**Matching the uniaxial stress of Ti2WSnS8 (C2/m) to a target by changing the strain along [001] under uniaxial stress**

This section finds the strain along [001] under uniaxial stress that gives Ti2WSnS8 (C2/m) a uniaxial stress of −0.62 GPa. The tolerance is 0.10 GPa. PBE calculations in GPAW are used. The available settings are -2, -1, +1 and +2 %. No other settings can be run.

At +2 %, the first run gives 1.24 GPa. So far the value is too high. We know that more stretching needs more tensile stress. The search therefore moves to +1 % and obtains 0.64 GPa. A straight line through the last two runs reaches the target at about −1.1 %. The nearest available setting is −1 %. It gives −0.69 GPa. The result meets the target of −0.62 GPa within the tolerance. The search ends after three runs.